## Finding a match for a specified band gap among crystals that contain magnesium

The goal was to identify which of 13 crystals that contain magnesium has a band gap of 1.28 eV to within 0.30 eV. For this purpose, the band gap was calculated with G0W0@PBEsol in VASP, one candidate after another. Prior to these calculations, the crystal structures were relaxed with PBEsol.

The mean atomic mass of each candidate is already known and is listed in the following table.

```json
[
  {"candidate": "MgSiO3 (R3c)", "mean atomic mass (u)": 20},
  {"candidate": "MgZnTe2 (P-4m2)", "mean atomic mass (u)": 86},
  {"candidate": "CaMg3O4 (Pm-3m)", "mean atomic mass (u)": 22},
  {"candidate": "SrMg2As2 (P-3m1)", "mean atomic mass (u)": 57},
  {"candidate": "MgTe (rock salt)", "mean atomic mass (u)": 76},
  {"candidate": "CsMgF3 (cubic perovskite)", "mean atomic mass (u)": 43},
  {"candidate": "Mg2As2O7 (C2/m)", "mean atomic mass (u)": 28},
  {"candidate": "CaMgSO (R3m)", "mean atomic mass (u)": 28},
  {"candidate": "Mg2AsI (R3m)", "mean atomic mass (u)": 63},
  {"candidate": "Mg3As2 (P-3m1)", "mean atomic mass (u)": 45},
  {"candidate": "CaMg2P2 (P-3m1)", "mean atomic mass (u)": 30},
  {"candidate": "MgZnO2 (P-6m2)", "mean atomic mass (u)": 30},
  {"candidate": "Mg4TeSe3 (P3m1)", "mean atomic mass (u)": 58}
]
```

The choice of candidates was guided by earlier results for crystals that contain magnesium, in which a higher mean atomic mass mostly goes together with a smaller band gap.

1. The initial calculation, for Mg2As2O7, gives 5.85 eV.
2. As the value lies above the target, the search continued with Mg4TeSe3, which has a higher mean atomic mass of 58 u and gives 2.91 eV.
3. A straight line through the last two results puts the target at a mean atomic mass of about 75 u. Of the candidates left, MgTe comes nearest, with 76 u. It gives 1.18 eV.

This candidate is accordingly the crystal in question, which brought the search to an end.